Our question: among 11 crystals of the Cu3Au type, which one has a minimum optical phonon frequency of 224 cm⁻¹, to within 4 cm⁻¹? Each candidate is calculated separately with r2SCAN in the unnamed code. We already have the mean atomic mass for all the candidates, as listed here.

```
candidate	mean atomic mass (u)
LiAl3	22.0
Ag3Au	130.1
InPt3	175.0
InCd3	113.0
Co3Pt	93.0
LuPt3	190.1
FePt3	160.3
GaNi3	61.5
GaPt3	163.7
AlPt3	153.1
TiGa3	64.3
```

A useful pattern from earlier results: among crystals of the Cu3Au type, a higher mean atomic mass mostly comes with a lower minimum optical phonon frequency. We will use this as a guide.

To begin, we take TiGa3, which gives 146 cm⁻¹.

To bring the value up toward the target, we try LiAl3, with a lower mean atomic mass of 22.0 u. The result is 225 cm⁻¹.

This is within the tolerance of the target, so this crystal is the one we were looking for.